# Biaxial strain in the (11-20) plane needed for NiS (NiAs type) to reach a target density

Calculations with PBEsol in VASP 6.6.1 were run to find the biaxial strain in the (11-20) plane that brought the density of NiS (NiAs type) to 5.86 g/cm³ within 0.01 g/cm³. Runs were possible only at -1.2, 0, +1.2 and +2.4 %.

The first run, at 0 %, gave 5.91 g/cm³.

It was known that stretching a crystal usually lowers its density. As the current value was too high, the search moved to +1.2 %, which gave 5.86 g/cm³. This was within the tolerance, and the search ended after two runs.